This brief records a search among 10 crystals of space group Imm2 for a minimum direct gap of 1.747 eV (tolerance 0.050 eV). Each candidate is calculated in turn with GPAW at the SCAN level. Prior to these calculations, all structures were relaxed using r2SCAN. The table below gives the known mean atomic mass for every candidate.

| candidate | mean atomic mass (u) |
|---|---|
| B3AsP2 | 28 |
| Al2InSbAs2 | 73 |
| YScBN3 | 31 |
| Al2InAs2P | 58 |
| YScInN3 | 48 |
| SiGe2SnO8 | 35 |
| Ga2InAs2P | 73 |
| YScAlN3 | 34 |
| YScGaN3 | 41 |
| AlGa2As2P | 58 |

Previous calculations on crystals of space group Imm2 show that a smaller minimum direct gap is mostly found together with a higher mean atomic mass. The next candidate is chosen with this in mind.

The first result, for YScInN3, is 1.992 eV. The value lies above the target. Moving to a higher mean atomic mass, the next choice is Al2InAs2P (mean atomic mass: 58 u), with the result 1.726 eV. This candidate satisfies the target within the tolerance, which completes the search after two runs.